The pressure at which Pt (fcc) reaches a target density of states near the Fermi level

Runs with PBEsol in Quantum ESPRESSO 7.5 are used to determine the pressure at which Pt (fcc) has a density of states near the Fermi level of 1.657 states/eV per atom, within 0.006 states/eV per atom. Results can only be obtained for 0, 4, 8 and 16 GPa.

The first run, at 0 GPa, gives 1.783 states/eV per atom. A value above the target from the first run, taken at an end of the range, leaves only one direction open. Next in that direction is 8 GPa, with a result of 1.715 states/eV per atom. A straight line through the last two runs reaches the target at about 14.8 GPa. The nearest available setting is 16 GPa, which gives 1.656 states/eV per atom. As this is within the tolerance around the target, the search ends.